This section follows a search for the pressure at which the elastic constant C11 of AlP (zinc blende) equals 143.5 GPa within 0.8 GPa, using PBEsol in Quantum ESPRESSO 7.5. Runs exist for 0, 1.5, 3 and 4.5 GPa and for no other settings, so the question has to be answered on this grid.

The search begins at 0 GPa, where the value is 128.0 GPa. Since the first run, made at the end of the range, gave a value that was too low, every setting that could raise it lies on the same side. We take 1.5 GPa next and find 133.4 GPa.

From a straight line through the two latest points, the target should lie near 4.3 GPa. The closest setting available, 4.5 GPa, yields 143.9 GPa. Since this lies within the tolerance, no further runs are needed. In total the search took three runs.